Finding the pressure that gives HfAl2SnO6 (P4/mmm) the wanted lattice parameter c

The aim here is to find the pressure at which HfAl2SnO6 (P4/mmm) has a lattice parameter c of 7.3839 Å, within 0.0040 Å. The calculations use PET-OMAD-S in UPET. Keep in mind that results exist only at 0, 2, 4 and 6 GPa.

A first calculation at 6 GPa comes out at 7.3352 Å.

The value so far is too low. Since pressure usually shortens the lattice parameters, the next setting to try is 2 GPa, which gives 7.3832 Å. Done: 2 GPa gives 7.3832 Å, which meets the target of 7.3839 Å. In all, the search needed two runs.